Search over share of Ge replaced by Si for MgGeN2 (Pna2_1). Target volume per atom: 11.8 Å³ within 0.1 Å³. Each run is a PET-MAD-S 1.6 calculation in UPET. Calculations can be done for 0, 25, 50, 75 and 100 % and for no other settings.

The first run is at 100 %. It gives 10.6 Å³.

Run one was at an extreme setting. The value was below the target. Only one direction is left to search. 50 % was tried next. Result: 11.2 Å³.

Not far enough yet. Going on to 25 % gives 11.5 Å³.

The change was in the right direction. A further step to 0 % gives 11.8 Å³.

This is within the tolerance. The search ends here.